## Control of Fermi velocity in ZrH2 (I4/mmm) by pressure

For ZrH2 (I4/mmm), the pressure is varied until the calculated Fermi velocity equals 4.67 ×10⁵ m/s within 0.06 ×10⁵ m/s. All runs use PBEsol in VASP. Calculations are available only at the following settings: 0, 5, 10 and 15 GPa.

The search begins at 0 GPa, which gives 4.50 ×10⁵ m/s. With the first run at the limit of the range giving too low a value, the remaining settings all lie on one side of it. Of these, 10 GPa is taken next. The result is 5.04 ×10⁵ m/s. A linear estimate from the last two runs places the target near 3.1 GPa. The run is therefore made at 5 GPa, the closest available setting, and gives 4.79 ×10⁵ m/s. The search ends without a setting that satisfies the tolerance. Between the adjacent settings 0 GPa and 5 GPa the result crosses 4.67 ×10⁵ m/s, but neither value is close enough. Of the two, 5 GPa comes closest with 4.79 ×10⁵ m/s. Interpolating linearly, the target would be reached at about 2.9 GPa.